### What strain along [110] under uniaxial stress gives ScInN2 (P4/mmm) the mean nearest-neighbour distance we want?

The question here is which strain along [110] under uniaxial stress brings the mean nearest-neighbour distance of ScInN2 (P4/mmm) to 2.26 Å, within 0.01 Å. We answer it with PW91 calculations in VASP 6.6.1. Only -3, -2, -1 and 0 % are available as settings for the runs.

The search opens at 0 %, with a result of 2.30 Å.

The value so far is too high. Since stretching a crystal usually moves its atoms apart, the next setting to try is -2 %, which gives 2.26 Å. So -2 % is the answer, giving 2.26 Å against a target of 2.26 Å. It took two runs in all.